The target is a shortest interatomic distance of 1.890 Å for SiC (zinc blende), with a tolerance of 0.002 Å. The biaxial strain in the plane normal to [001] is varied, and each setting is calculated with LDA in the unnamed code. Only the values -2.5, -2, -1.5, -0.5, 0, +0.5, +1.5, +2, +2.5 and +3 % can be sampled in the calculations.

The first run, at 0 %, gives 1.875 Å.

The last value was too low. It is known that stretching a crystal usually moves its atoms apart. This points to +1.5 % as the next setting. The run gave 1.887 Å.

A straight line through the last two runs reaches the target at about +1.87 %. The nearest available setting is +2 %, which gives 1.891 Å.

The result is within the tolerance, so the search stops. In total we made three runs.